Using VASP with r2SCAN, we search for the share of Ni replaced by Co at which Al7Ni5Pt2 (P2/m) has a density of 8.293 g/cm³, to within 0.007 g/cm³. Runs can be done at 0, 20, 60, 80 and 100 %, but not at any setting in between or beyond.

The first run, at 60 %, gives 8.311 g/cm³. Since the result is too high and the direction is not yet known, we make a second run at 80 %. The result is 8.380 g/cm³.

This took us further from the target, so we switch sides and run at 20 %. The result is 8.294 g/cm³. This lies within the tolerance, and we stop here after three runs.

The table below lists every run described above, in the order in which they were made.

```json
[
  {"share replaced (%)": 60, "density (g/cm³)": 8.311},
  {"share replaced (%)": 80, "density (g/cm³)": 8.380},
  {"share replaced (%)": 20, "density (g/cm³)": 8.294}
]
```